### Finding a crystal with a chosen band gap among crystals that contain nitrogen

Which of 9 crystals that contain nitrogen has a band gap of 1.967 eV, within 0.090 eV? To find out, I calculated the band gap for one candidate at a time. I used mBJ in VASP. The structures used here come from an earlier relaxation with PBE. The table below shows the known mean atomic mass of each candidate.

| candidate | structure | mean atomic mass (u) |
|---|---|---|
| Y2Sc2AlInN6 | C2 | 41 |
| TiGe2N4 | R3m | 36 |
| YAl2InAs4N8 | Cm | 42 |
| Be2InN2Cl | P-6m2 | 33 |
| ZnSiN2 | R-3m | 30 |
| ScAlGa2N4 | R3m | 33 |
| Sc2InN3 | P-3m1 | 41 |
| GaInN2 | P-4m2 | 53 |
| SiGeN2O | P2_1 | 29 |

Among crystals that contain nitrogen, a higher mean atomic mass mostly goes with a smaller band gap. This is known from earlier results. It helps us choose the next candidate.

First, SiGeN2O is calculated. The result is 5.271 eV. The value lies above the target. A crystal with a higher mean atomic mass is therefore next. This is YAl2InAs4N8, at 42 u. The result is 0.000 eV. From the last two results, a straight line points to a mean atomic mass near 37 u. Among those left, TiGe2N4 has the closest value, 36 u. The calculation gives 2.322 eV. This is too high. The next choice is Y2Sc2AlInN6, which has a higher mean atomic mass of 41 u. Its result is 2.028 eV. The target is met by Y2Sc2AlInN6, with 2.028 eV. It took four runs to get there.